This section finds the share of Zn replaced by Cu that gives Zn4SiSn3P8 (C2) a density of states near the Fermi level of 0.41 states/eV per atom. The tolerance is 0.01 states/eV per atom. PBEsol calculations in VASP 6.6.1 are used. Calculations can be done at 25, 50, 75 and 100 % only.

The search begins at 50 %, which gives 0.35 states/eV per atom.

The value is too low, and the direction is not yet known. A run at 75 % gives 0.41 states/eV per atom. This is within the tolerance, so the search ends.